Crystals of space group Pm: locating a target mean nearest-neighbour distance

Among 13 crystals of space group Pm, which has a mean nearest-neighbour distance of 2.71 Å, within 0.02 Å? We calculate the mean nearest-neighbour distance for one candidate after another with PET-MAD-S 1.6 in UPET 0.3.1. The candidates and their known mean atomic masses:

<table>
<tr><th>candidate</th><th>mean atomic mass (u)</th></tr>
<tr><td>CoNi2PdSi4</td><td>49</td></tr>
<tr><td>Al3Ga3Sb2As2P2</td><td>62</td></tr>
<tr><td>Al5InSb2As4</td><td>66</td></tr>
<tr><td>Zr3TiN2</td><td>58</td></tr>
<tr><td>Al5InSb5As</td><td>78</td></tr>
<tr><td>Zr2TiTaSi4</td><td>65</td></tr>
<tr><td>SiGe2</td><td>58</td></tr>
<tr><td>Hf2VPtSi4</td><td>89</td></tr>
<tr><td>Si5GeSnC5</td><td>33</td></tr>
<tr><td>Sn2Pb2TeSeS2</td><td>115</td></tr>
<tr><td>BaZnSeO</td><td>74</td></tr>
<tr><td>AlW2Mo3</td><td>114</td></tr>
<tr><td>CoNi2IrSi4</td><td>60</td></tr>
</table>

The choice is guided by a trend seen in earlier results for crystals of space group Pm: a higher mean atomic mass mostly comes with a larger mean nearest-neighbour distance.

1. Start with Hf2VPtSi4. The result is 2.47 Å.
2. The result is below target, so a higher mean atomic mass is called for. AlW2Mo3 has 114 u and comes out at 2.70 Å.

The condition is satisfied, and the search is complete after two runs.